The aim was to find the biaxial strain in the (001) plane at which the minimum direct gap of HfSiO4 (I-4m2) reached 4.05 eV, within 0.01 eV. Calculations with LDA in VASP 6.6.1 were used. Runs were possible only at -1.5, -0.75, 0, +0.75 and +1.5 %.

At 0 %, the first run gave 4.01 eV. Too low, but one point did not fix the direction. A second run at +1.5 % gave 4.08 eV. From a straight line through the last two points, the target lay at about +0.86 %. A run at the nearest available setting, +0.75 %, returned 4.05 eV. The tolerance was met at this point, and the search for 4.05 eV was complete.

Below is the full sequence of runs, given in the order they were performed.

| strain (%) | minimum direct gap (eV) |
|---|---|
| 0 | 4.01 |
| 1.5 | 4.08 |
| 0.75 | 4.05 |